# Searching films with (11-20) faces that contain selenium for a target ionisation energy

Among 14 films with (11-20) faces that contain selenium, we searched for one with an ionisation energy of 5.418 eV, within 0.050 eV, calculating the ionisation energy with PBEsol in VASP for one candidate at a time. Earlier calculations had provided the mean nearest-neighbour distance for every candidate, as summarised in the following table.

| candidate | crystal structure | film | mean nearest-neighbour distance (Å) |
|---|---|---|---|
| GaAgTeSe(11-20) | P3m1 | 7.7 Å | 2.491 |
| Pb5SeS4(11-20) | R-3m | 4.2 Å | 2.708 |
| RbGdSe2(11-20) | R-3m | 6.3 Å | 2.928 |
| MgPbSe2(11-20) | R-3m | 4.1 Å | 2.621 |
| ZnCdSeS(11-20) | P3m1 | 8.1 Å | 2.363 |
| ZnCdSe2(11-20) | R3m | 8.3 Å | 2.455 |
| ScTlSe2(11-20) | R-3m | 7.8 Å | 2.713 |
| MgSnPbSe3(11-20) | P3m1 | 8.3 Å | 2.692 |
| MgHgTeSe(11-20) | R3m | 4.4 Å | 2.589 |
| Zn4CdSe5(11-20) | R3m | 6.1 Å | 2.419 |
| Cd2HgTe2Se(11-20) | P3m1 | 4.5 Å | 2.661 |
| MgCdSe2(11-20) | P3m1 | 6.4 Å | 2.548 |
| MgZnSe2(11-20) | P3m1 | 8.2 Å | 2.434 |
| ZnHgTeSe(11-20) | P3m1 | 12.9 Å | 2.515 |

Previous results on films with (11-20) faces that contain selenium showed the mean nearest-neighbour distance and the ionisation energy mostly moving in opposite directions, those with a larger mean nearest-neighbour distance having a lower ionisation energy. This guided the search. The first candidate was Zn4CdSe5(11-20), with a calculated ionisation energy of 5.671 eV. Since the value exceeded the target, the next candidate was chosen with a larger mean nearest-neighbour distance. The calculation for GaAgTeSe(11-20) (2.491 Å) yielded 5.385 eV. The result met the target of 5.418 eV within the tolerance, and this crystal was taken as the one sought.